# Screening of crystals that contain indium for a target minimum direct gap

From 14 crystals that contain indium, a crystal with a minimum direct gap of 3.57 eV, within 0.09 eV, was sought. Each candidate was calculated individually with r2SCAN+D3(BJ)-ATM in the unnamed plane-wave code.

Earlier calculations had given the volume per atom of every candidate. These values are collected in the following table.

| candidate | structure | volume per atom (Å³) |
|---|---|---|
| Al2GaIn2Sb5 | R3m | 31.2 |
| InAgSe2 | I-42d | 27.7 |
| Sc4InN5 | I4/mmm | 11.6 |
| GaInSe2 | R3m | 27.1 |
| YSc2In2N5 | R3m | 12.4 |
| GaInO3 | R32 | 11.1 |
| Sc7InN8 | C2/m | 11.5 |
| GaIn3Se4 | Cm | 28.5 |
| AlGaIn4As6 | Cm | 26.1 |
| MgIn2SnO6 | P-6m2 | 12.5 |
| InAs | wurtzite | 28.2 |
| InP | zinc blende | 25.5 |
| AlGaIn2AsP3 | Cm | 23.2 |
| YAlGaInO6 | R3 | 10.6 |

Candidates were selected using the trend found earlier for crystals that contain indium: a larger volume per atom mostly came with a smaller minimum direct gap.

A first calculation for Al2GaIn2Sb5 yielded a minimum direct gap of 0.28 eV. As the last result was too low, the search moved to a smaller volume per atom and took GaInO3 (11.1 Å³), giving 2.58 eV. The result was too low, so a crystal with a smaller volume per atom was chosen next: YAlGaInO6, with a volume per atom of 10.6 Å³. It gave 3.61 eV. This crystal was therefore the one sought, and the search ended.